## Target formation energy: a search among crystals of four elements

The aim is to find, among 10 crystals of four elements, one with a formation energy of -1.163 eV/atom within 0.050 eV/atom. Candidates are calculated one by one using PBE in VASP. Each candidate's mean nearest-neighbour distance has already been calculated. The values are summarised in the table below.

```json
[
  {"candidate": "Sr6BiSbN2 (Fm-3m)", "mean nearest-neighbour distance (Å)": 2.835},
  {"candidate": "Zr2TaNbN4 (P-6m2)", "mean nearest-neighbour distance (Å)": 2.234},
  {"candidate": "AlIn5Sb4N2 (P3m1)", "mean nearest-neighbour distance (Å)": 2.488},
  {"candidate": "NaLiNb2S6 (R3)", "mean nearest-neighbour distance (Å)": 2.379},
  {"candidate": "LaLuCrGa6 (F-43m)", "mean nearest-neighbour distance (Å)": 2.652},
  {"candidate": "BaFeAuAs2 (I-4m2)", "mean nearest-neighbour distance (Å)": 2.748},
  {"candidate": "LuYGaN3 (Imm2)", "mean nearest-neighbour distance (Å)": 2.268},
  {"candidate": "LaCoAsO (P4/nmm)", "mean nearest-neighbour distance (Å)": 2.357},
  {"candidate": "MnFe2CoNi8 (C2/m)", "mean nearest-neighbour distance (Å)": 2.489},
  {"candidate": "MgCo2Sn2S2 (C2/m)", "mean nearest-neighbour distance (Å)": 2.410}
]
```

Earlier results for crystals of four elements show that those with a larger mean nearest-neighbour distance mostly have a higher formation energy, and this guides the choice of the next candidate.

1. First, MgCo2Sn2S2 is calculated, giving -0.237 eV/atom.
2. As the value exceeds the target, a crystal with a smaller mean nearest-neighbour distance is chosen next. This is Zr2TaNbN4, at 2.234 Å, and the result is -1.396 eV/atom.
3. Linear estimate for the mean nearest-neighbour distance at the target: about 2.269 Å. Nearest remaining candidate: LuYGaN3, at 2.268 Å, giving -1.096 eV/atom.

After three runs, the workflow stops without finding a suitable crystal. The rule that guided the search, taken together with the values obtained, places the required mean nearest-neighbour distance between 2.234 Å and 2.268 Å. No untried candidate lies within that interval. The nearest value came from LuYGaN3, with -1.096 eV/atom.